To find which of 9 films with (110) faces that contain arsenic reaches an ionisation energy of 5.805 eV within 0.030 eV, the ionisation energy is calculated for one candidate after another with HSE06 in VASP. Structure relaxation was done separately, with r2SCAN, before these calculations. From earlier calculations, the band gap values are as follows.

| candidate | crystal structure | film | band gap (eV) |
|---|---|---|---|
| TiRhAs(110) | half-Heusler | 6.2 Å | 0.29 |
| NiAsO4(110) | I4_1md | 13.2 Å | 1.27 |
| Al7As5N2(110) | – | 14 Å, N at the surface | 0.55 |
| BSi2As(110) | I-42d | 3.6 Å | 0.73 |
| In2SbAs(110) | I-42d | 8.9 Å | 1.36 |
| Al7As5P2(110) | – | 14 Å, P at the surface | 1.51 |
| ZnSnAs2(110) | I-42d | 6.2 Å | 0.60 |
| InAs(110) | zinc blende | 12.9 Å | 1.20 |
| AlAs(110) | – | 14 Å, As at the surface | 1.54 |

For films with (110) faces that contain arsenic, previous results link a larger band gap to a higher ionisation energy in most cases, which informs the next choice.

For TiRhAs(110), the first candidate, the ionisation energy comes out as 4.144 eV. To bring the value up, InAs(110) is taken next, with a larger band gap of 1.20 eV. It gives 5.231 eV. Since the value is below the target, a candidate with a larger band gap follows: In2SbAs(110), at 1.36 eV. Result: 5.085 eV. In2SbAs(110) does not follow the rule of thumb: its result moved away from the target. Other factors besides band gap play a part. Since the value is below the target, a candidate with a larger band gap follows: AlAs(110), at 1.54 eV. Result: 5.788 eV. The target value 5.805 eV is met by this crystal, and the search stops.